For Pd2SiGe (Pmn2_1), the share of Pd replaced by Pt giving a volume per atom of 15.54 Å³ within 0.01 Å³ is located with PBEsol calculations in GPAW. Calculations can be carried out only at 0, 25, 50, 75 and 100 %.

Starting at 0 %, the result is 15.21 Å³.

The opening run at the outermost setting gave too low a value. The search was accordingly continued on the only side left, with 50 %, for which 15.41 Å³ was obtained.

Linear estimation from the last two runs gives about 82 %. The run is made at 75 %, the closest available, with the result 15.49 Å³.

From a straight line through the last two results, the target is expected at about 91 %. The run at 100 %, the nearest possible, gives 15.56 Å³.

The search ends without a match. The results for 75 % and 100 %, which are adjacent settings, bracket 15.54 Å³, yet both fall outside the tolerance. 100 % comes closest, at 15.56 Å³. Linear interpolation places the target at roughly 93 %.

For reference, the runs are tabulated below in the order of execution.

\begin{tabular}{lr}
\hline
share replaced (\%) & volume per atom (Å³) \\
\hline
0 & 15.21 \\
50 & 15.41 \\
75 & 15.49 \\
100 & 15.56 \\
\hline
\end{tabular}